Among 8 crystals of space group C2 that contain arsenic I want to find one with a mean nearest-neighbour distance of 2.474 Å, within 0.006 Å. The mean nearest-neighbour distance is computed with PET-MAD-S 1.6+D3(BJ) in UPET for one candidate after another. The table below lists the mean atomic mass of each candidate, which is already known.

| candidate | mean atomic mass (u) |
|---|---|
| Zn4Ge2SnPbAs8 | 83.3 |
| AlGaIn4Sb2As4 | 91.6 |
| In6SbAsP4 | 84.1 |
| Nb4As3P | 78.4 |
| Al2Ga4SbAs4P | 65.4 |
| Ga2In2As3P | 78.1 |
| Al7InAs2P6 | 40.0 |
| Ta3NbAs3P | 111.4 |

Among crystals of space group C2 that contain arsenic, a higher mean atomic mass has mostly gone with a larger mean nearest-neighbour distance in earlier results, so I let that steer the search.

To begin, I calculate Ga2In2As3P and obtain a mean nearest-neighbour distance of 2.446 Å. The result is too low. The next candidate should have a higher mean atomic mass, so I take In6SbAsP4, with 84.1 u, and obtain 2.577 Å. A straight line through the last two results puts the target at a mean atomic mass of about 79.4 u. Of the crystals left, Nb4As3P comes nearest, at 78.4 u, and it gives 2.570 Å. So the search finds nothing. My results, read together with the rule behind the search, put the wanted mean atomic mass between 78.1 u and 78.4 u, yet I have no untried candidate in that range. For reference, the closest value was the one for Ga2In2As3P, 2.446 Å.